Calculations in UPET 0.3.1 with PET-MAD-S 1.6 are used here. They should find the strain along [111] under uniaxial stress at which Y2Ge2O7 (Fd-3m) reaches a mean nearest-neighbour distance of 1.9658 Å, within 0.0005 Å. For this search, the available settings are -1.2, 0, +1.2 and +2.4 %. Values in between cannot be calculated.

The search begins at +1.2 %, with a result of 1.9743 Å.

We know that stretching a crystal usually moves its atoms apart. The current value is too high. This points to −1.2 % as the next setting. The result is 1.9656 Å. It meets the tolerance. In total the search took two runs.